Crystals with the cubic Laves structure: search for a crystal with the required density

Among 10 crystals with the cubic Laves structure, a crystal with a density of 6.09 g/cm³ (tolerance 0.60 g/cm³) was sought. Each candidate was calculated in turn with PBE in VASP. The table below gives the known mean atomic mass for every candidate.

| candidate | mean atomic mass (u) |
|---|---|
| ZrSi2 | 49 |
| Os2W | 188 |
| Ag2Au | 138 |
| AsSe2 | 78 |
| Zr2Ti | 77 |
| Tl2Cl | 148 |
| Re2W | 185 |
| TlO2 | 79 |
| Na2Zr | 46 |
| Al2Co | 38 |

Earlier results for crystals with the cubic Laves structure showed that those with a higher mean atomic mass mostly had a higher density. This trend was used to choose the next candidate. The search started with ZrSi2, which gave 5.25 g/cm³. Since the value fell short of the target, AsSe2 was chosen for its higher mean atomic mass of 78 u. The result was 6.05 g/cm³. This crystal satisfied the criterion, and the search was closed.